## Finding the pressure that gives PtIr5W6 (Pmm2) a desired density

To find out which pressure gives PtIr5W6 (Pmm2) a density of 20.838 g/cm³, within 0.030 g/cm³, we carry out a series of PBE calculations in CP2K. Calculations are available only at the following settings: 0, 2.5, 5 and 10 GPa.

A first calculation at 5 GPa yields 21.002 g/cm³. The value so far is too high. Since pressure raises the density, the next setting to try is 0 GPa, which gives 20.699 g/cm³. The last two runs, joined by a straight line, suggest about 2.3 GPa. We therefore try 2.5 GPa, the nearest available setting, which gives 20.853 g/cm³. With that, the target is met within the tolerance, and the search ends.